# Dependence of the mean nearest-neighbour distance of Mg2ZnO3 (I4/mmm) on strain along [100] under uniaxial stress

For Mg2ZnO3 (I4/mmm), the strain along [100] under uniaxial stress yielding a mean nearest-neighbour distance of 2.1152 Å to within 0.0008 Å is sought. SevenNet-0 calculations with SevenNet 0.13.0 are used for this purpose. The accessible settings were limited to -1.6, -0.8, 0, +0.8 and +1.6 %, and no intermediate values were considered.

At 0 %, a value of 2.1265 Å is obtained. As this value lies above the target and the direction of change is not yet known, a second run is performed at -0.8 %, giving 2.1308 Å. A straight line through the last two runs reaches the target at about +2.10 %. The nearest available setting, +1.6 %, gives 2.1155 Å. The target of 2.1152 Å is thus met within the tolerance, and no further runs were required.